### Finding a crystal with a chosen mean nearest-neighbour distance among crystals of space group P4_2/mmc

Which of 11 crystals of space group P4_2/mmc has a mean nearest-neighbour distance of 2.16 Å, within 0.03 Å? We calculate the mean nearest-neighbour distance with r2SCAN in VASP, one candidate at a time. The mean atomic mass of the candidates is already available and is listed here.

| candidate | mean atomic mass (u) |
|---|---|
| PtO | 106 |
| MnAlCo2 | 50 |
| PtS | 114 |
| InAuPd2 | 131 |
| PtSe | 137 |
| TiH | 24 |
| BaNaHfBiO6 | 64 |
| MnPtBi | 153 |
| NiSe | 69 |
| BaSrZrTiO6 | 46 |
| MnPtSb | 124 |

When choosing among crystals of space group P4_2/mmc, it helps that a higher mean atomic mass has mostly gone with a larger mean nearest-neighbour distance in earlier results for such crystals. We let this guide the search.

Starting with MnAlCo2, we find a mean nearest-neighbour distance of 2.45 Å. Too high. The next candidate should have a lower mean atomic mass, so we pick TiH, with 24 u, and get 1.86 Å. A linear estimate from the last two results suggests a mean atomic mass of roughly 37 u. BaSrZrTiO6, with 46 u, is the nearest candidate left, and its result is 2.16 Å. With that, this crystal meets the target of 2.16 Å, and no further candidates need checking.